The goal is an effective electron mass of 0.8 mₑ, within 0.1 mₑ, among 13 crystals that contain titanium. The candidates are calculated one by one with PBE in CP2K.

For each candidate, the band gap is known from earlier work, and the table below summarises it.

| candidate | band gap (eV) |
|---|---|
| TiO2 (P6_222) | 3.3 |
| SrTiSeO2 (Pmm2) | 1.2 |
| Mg2TiSnO6 (R3) | 2.9 |
| Ti3Si3N8 (R-3m) | 1.0 |
| TiSiC2 (R3m) | 1.3 |
| Hf2TiSnPb4O12 (Imm2) | 2.3 |
| Ba2HfTiO6 (Amm2) | 2.8 |
| ZrHfTi2S8 (Pm) | 0.6 |
| BaSrTiSnO6 (Pmmm) | 2.0 |
| Ba3ZrTi2O9 (P-3m1) | 2.0 |
| ZrHfTi2O8 (P-1) | 2.1 |
| Hf3TiO8 (I-42m) | 3.3 |
| Ba3Ti2SnO9 (Cm) | 2.5 |

Among crystals that contain titanium, a larger band gap has mostly gone together with a larger effective electron mass in earlier results. We use this to choose the next candidate.

For Ti3Si3N8, the first candidate, the calculation yields 0.6 mₑ. Because the result is too low, we choose TiSiC2 next, whose band gap of 1.3 eV is larger. Its value is 0.8 mₑ. That matches the target of 0.8 mₑ closely enough, and this crystal is the one the search was after.